Worked example: choosing from crystals of space group C2/m that contain selenium by shear modulus

Worked exercise: from a list of 13 crystals of space group C2/m that contain selenium, identify one with a shear modulus of 16.3 GPa, give or take 1.0 GPa. The calculations use PET-OMAD-S in UPET and are done one by one.

From earlier calculations, the volume per atom of each candidate is already known, as listed below.

```
candidate    volume per atom (Å³)
Sn6Te3Se2S                  28.09
WSnTeSe3                    27.01
NaTlSb2Se4                  26.48
Ti5Se2S2                    16.67
GeSn2Se4                    25.19
Pb5Se3S2                    27.32
Sb4Te3Se3                   29.26
Cd3SnTe2Se2                 25.50
Pb10SeS9                    26.00
Sn4Te2SeS                   27.84
Tl2PbSe3                    27.03
Zr4TeSeN4                   15.67
GeSn3Se2S6                  22.70
```

Previous results for crystals of space group C2/m that contain selenium suggest that a larger volume per atom generally accompanies a lower shear modulus. The choice of candidate is guided by this.

Take GeSn3Se2S6 first. Its calculated shear modulus is 26.7 GPa. The result is above the target. The next candidate should have a larger volume per atom, and GeSn2Se4, at 25.19 Å³, gives 19.9 GPa. The straight line through the last pair of results reaches the target at a volume per atom of about 26.51 Å³. We therefore take NaTlSb2Se4, whose volume per atom is 26.48 Å³, and find 19.7 GPa. Too high, so a larger volume per atom is wanted. We take Pb5Se3S2 (27.32 Å³), which yields 23.5 GPa. With Pb5Se3S2 the value has moved the wrong way, which shows that the volume per atom is not the only factor. We carry on with the search. To bring the value down, we move to Sb4Te3Se3, whose volume per atom of 29.26 Å³ is larger. Its result is 16.5 GPa. This is the crystal that meets the target of 16.3 GPa, and we stop after five runs.